The target is a density of 6.663 g/cm³ (within 0.006 g/cm³) for Te (P3_121). Calculations with PBE+D3(BJ) in VASP locate the required strain along [1-100] under uniaxial stress. Within this study, simulations are restricted to -4.5, -3, -1.5 and 0 %.

The first run, at 0 %, gives 6.616 g/cm³.

The value so far is too low. Since stretching a crystal usually lowers its density, the next run uses -1.5 % and gives 6.659 g/cm³.

Agreement with the target of 6.663 g/cm³ is within the tolerance, which concludes the search after two runs.